Here we look for a biaxial strain in the (001) plane that brings the density of Mo2B (I4/mcm) to 9.21 g/cm³. The tolerance is 0.02 g/cm³. The runs use MACE-MPA-0 in MACE. Keep the available settings in mind. They are -2, -1, 0, +1 and +2 %, and nothing in between.

The first run, at +2 %, gives 9.16 g/cm³.

The last value was too low. Since stretching a crystal usually lowers its density, the right move is toward +1 %. The result there is 9.25 g/cm³. The settings +1 % and +2 % are neighbours, and the target of 9.21 g/cm³ lies between their results. Neither result is within the tolerance, though. The closest is +1 %, with 9.25 g/cm³. A straight line between the two results reaches the target at about +1.4 %.